Matching a target band gap in AlGaB4N6 (Pm) through the biaxial strain in the (001) plane

The question is at which biaxial strain in the (001) plane the band gap of AlGaB4N6 (Pm) reaches 4.5 eV, within 0.1 eV. I answered it with calculations using GLLB-SC in GPAW. Before these runs, all structures were relaxed with r2SCAN. Settings other than -3, -2, -1 and 0 % could not be run, so only those values are covered.

The first run, at -1 %, gives 4.7 eV.

That is too high, and one run doesn't show which way to go, so the second run is at -3 %. It gives 4.2 eV.

Based on a straight line through the previous two runs, about -1.8 % should do it. Running at -2 %, the nearest option, gives 4.5 eV.

That is within tolerance of the target, so the search stops here.